Among 11 crystals that contain calcium, one with a band gap of 2.99 eV to within 0.20 eV is sought. Each candidate in turn is calculated with HSE06@PBE in GPAW 26.7.0. Relaxation of the crystal structures had been done with PBE+D3(BJ) before the present calculations. The following table gives the known mean atomic mass of every candidate.

| candidate | structure | mean atomic mass (u) |
|---|---|---|
| CaCdH4O4 | P2/m | 22 |
| SrCaF4 | P4/nmm | 34 |
| CaClF | P3m1 | 32 |
| CaCdBr4 | P2/m | 79 |
| Ca4PI5 | I4/mmm | 83 |
| CaH2O2 | P-3m1 | 15 |
| Ca4SbI5 | I4/mmm | 92 |
| Ca4BiI5 | I4/mmm | 100 |
| Ca4AsI5 | I4/mmm | 87 |
| CaCl2 | R-3m | 37 |
| K2CaH2Cl2 | P4/mmm | 27 |

For crystals that contain calcium, previous results indicate that the band gap is mostly smaller where the mean atomic mass is higher. The search uses this to select candidates.

The search starts with CaCdBr4, which gives 4.13 eV. Too high a result calls for a higher mean atomic mass. The choice falls on Ca4BiI5, whose mean atomic mass is 100 u, and it gives 2.55 eV. A linear estimate from the last two results places the target near a mean atomic mass of 94 u. The closest remaining candidate is Ca4SbI5, at 92 u, which yields 2.65 eV. The result is too low. The next candidate therefore has a lower mean atomic mass: Ca4AsI5, at 87 u, which gives 2.89 eV. This crystal meets the target, and the search ends after four runs.